# Adjustment of biaxial strain in the (001) plane to meet a minimum direct gap specification for TaAlSiGeO8 (I-4m2)

Question: at which biaxial strain in the (001) plane does the minimum direct gap of TaAlSiGeO8 (I-4m2) reach 4.723 eV, within 0.007 eV? Calculations with r2SCAN in GPAW are used to answer it. Only the following settings can be checked: -0.5, 0, +0.5 and +1 %.

Run 1 was made at 0 % and gave 4.782 eV. Since the value is too high and the direction is not yet known, a second run was made at −0.5 %. It gives 4.813 eV. Drawing a straight line through the last two results puts the target near +0.95 %. At +1 %, the nearest setting available, the result is 4.710 eV. Since the results at 0 % and +1 % bracket the target, the next run is at +0.5 %, which lies between them. Result: 4.746 eV. Between +0.5 % and +1 %, which are adjacent settings, the results straddle the target of 4.723 eV. Neither falls within tolerance, so the search stops with no setting found. +1 % comes closest with 4.710 eV, and a straight line between the two results gives roughly +0.82 %.

All runs described above are listed below in the order they were made.

```
strain (%)  minimum direct gap (eV)
0                             4.782
−0.5                          4.813
1                             4.710
0.5                           4.746
```